A target elastic constant C44 among crystals of space group Pm-3m

Which of 9 crystals of space group Pm-3m has an elastic constant C44 of 28.0 GPa, within 6.0 GPa, is determined by calculating the elastic constant C44 for one candidate at a time with WC in SIESTA 5.4.2. The table below lists the mean nearest-neighbour distance of each candidate, taken from earlier calculations.

```
candidate  mean nearest-neighbour distance (Å)
Ca3AsN                                    2.55
Na3SI                                     2.86
Sr3SnO                                    2.76
YIn3N4                                    2.37
Sc3TiN4                                   2.20
Sn                                        3.05
Ti3NbN4                                   2.14
LaSc3B                                    2.60
Ge                                        2.70
```

Earlier results for crystals of space group Pm-3m show that those with a larger mean nearest-neighbour distance mostly have a lower elastic constant C44. For crystals of space group Pm-3m, this is used to guide the choice.

A value of 156.4 GPa is calculated for the first candidate, Ti3NbN4. A larger mean nearest-neighbour distance is sought because the last value is too high. The candidate Ge (2.70 Å) is taken and gives 9.3 GPa. By linear estimate, the target corresponds to a mean nearest-neighbour distance of about 2.63 Å. The next candidate is therefore LaSc3B, whose mean nearest-neighbour distance is 2.60 Å. It gives 25.2 GPa. The target of 28.0 GPa is met, so this is the crystal that was looked for.